Matching a desired maximum zone-centre phonon frequency without LO shift within crystals of two elements

A crystal with a maximum zone-centre phonon frequency without LO shift of 1655 cm⁻¹, within 20 cm⁻¹, is sought among 10 crystals of two elements. One candidate at a time is calculated with MACE-MPA-0 in MACE 0.3.16. The table below gives the mean nearest-neighbour distance of each candidate. All values come from earlier calculations.

| candidate | structure | mean nearest-neighbour distance (Å) |
|---|---|---|
| PtIr | R-3m | 2.76 |
| TaB2 | I4_1/amd | 2.00 |
| Cs3Sr | Cu3Au type | 5.14 |
| GaIr3 | Cu3Au type | 2.74 |
| ScV | CsCl type | 2.94 |
| Ti2Ni | antifluorite | 2.51 |
| PdPt3 | R-3m | 2.80 |
| Zn3Au | Cu3Au type | 2.79 |
| Al2Fe | I4/mmm | 2.47 |
| GdC2 | I4/mmm | 1.69 |

Among crystals of two elements, a larger mean nearest-neighbour distance mostly goes with a lower maximum zone-centre phonon frequency without LO shift. This is known from earlier results. We use it to choose the next candidate.

1. The first candidate is Ti2Ni, with a maximum zone-centre phonon frequency without LO shift of 205 cm⁻¹.
2. The value lies below the target. The next choice is GdC2, with a smaller mean nearest-neighbour distance of 1.69 Å. It gives 1645 cm⁻¹.

This crystal is the one that was sought. Its value matches the target of 1655 cm⁻¹ within the tolerance.